Searching crystals that contain aluminium for a crystal with the formation energy I need

The question is which of 9 crystals that contain aluminium has a formation energy of -3.19 eV/atom, within 0.04 eV/atom. The formation energy is calculated for one candidate at a time with PBE in GPAW. The table below lists the mean nearest-neighbour distance for each candidate, taken from earlier calculations.

```
candidate,structure,mean nearest-neighbour distance (Å)
TaAl,WC type,2.87
LaAl3Cu,I4mm,2.61
AlNi,Pmmn,2.47
Al3InN4,C2/m,2.05
Sc3AlN,Pm-3m,2.39
Al3Te4,Fd-3m,2.73
Al6SiGe,P-6m2,2.83
LaLuAl2O6,R32,2.00
AlInAsP,P3m1,2.48
```

In earlier results for crystals that contain aluminium, those with a larger mean nearest-neighbour distance have mostly had a higher formation energy as well, and this guides the choice here.

Starting with AlNi, the calculation gives -0.44 eV/atom. That is too high, so the next candidate should have a mean nearest-neighbour distance that is smaller: LaLuAl2O6, with 2.00 Å. It gives -3.19 eV/atom. That matches the target of -3.19 eV/atom, and the search ends after two runs.